### Finding a crystal with the wanted Young's modulus among crystals that contain aluminium

We look for a crystal with a Young's modulus of 241.96 GPa, give or take 7.00 GPa, among 14 crystals that contain aluminium. The Young's modulus is computed for one candidate after another, with PET-OMat-S in UPET. The table below lists the formation energy for each candidate, taken from earlier calculations.

```
candidate            formation energy (eV/atom)
Al3Rh2Ir (C2/m)                           -1.04
Al8BiAs7 (Pmm2)                           -0.38
Al4Ir2Ru2Mo (P3m1)                        -0.17
Al2GaIn2P5 (C2)                           -0.43
AlGa2InSb4 (Pc)                           -0.12
Al2B3Sb5 (R3m)                             0.34
MnCrAlSb (P2_1)                            0.08
Al8Ni6CuPt (Pmmm)                         -0.64
Al8SbAs2P5 (R3m)                          -0.50
AlGa2In3As6 (P3m1)                        -0.28
Y4AlGa3N8 (P3m1)                          -1.00
Al6CoPtIr4 (P4/mmm)                       -0.88
AlFeCo2 (P4/mmm)                          -0.33
AlGaH6 (Imma)                              0.10
```

Past results for crystals that contain aluminium point the way: a higher formation energy has mostly come with a lower Young's modulus, and the choice follows from that.

1. The search begins with Al2GaIn2P5. Its Young's modulus is 102.36 GPa.
2. That is too low, so a crystal with a lower formation energy is next: Al3Rh2Ir, whose formation energy is -1.04 eV/atom. It gives 243.87 GPa.

That matches the target of 241.96 GPa, and the search ends after two runs.